The target is a mean nearest-neighbour distance of 1.9021 Å for Al3GaO6 (R-3), within 0.0020 Å. To find the biaxial strain in the (0001) plane that gives it, runs with PBE in VASP were made. Only the following settings are available for the runs: -1, 0, +1 and +2 %.

A first run at 0 % results in 1.8787 Å. So far the value is too low. Since stretching a crystal usually moves its atoms apart, the next setting lies on the side that corrects this, and +1 % gives 1.8909 Å.

According to a straight line through the last two runs, about +1.9 % should meet the target. The run at +2 %, the closest setting, gives 1.9032 Å. This lies within the tolerance, and the search ends here.